The task: find the shear strain between [100] and [001] at which Ga2InP3 (I-4m2) has a band gap of 1.5 eV, to within 0.1 eV. We compute with GLLB-SC in GPAW. A relaxation with PBEsol provides the crystal structures used here. Runs are possible at 0, +2.25, +4.5 and +6.75 %, and at no other setting.

We begin with 0 %. The result is 2.2 eV. The run at the extreme setting returns a value above the target. This leaves settings on one side only, and the next candidate there is +2.25 %. It yields 2.1 eV. That moves toward the target but falls short, so the next run is at +4.5 %, which yields 1.9 eV. The last step went the right way but not far enough, so we go on to +6.75 %. It gives 1.6 eV. This matches the target 1.5 eV within the tolerance, so no further run is needed. The search uses four runs.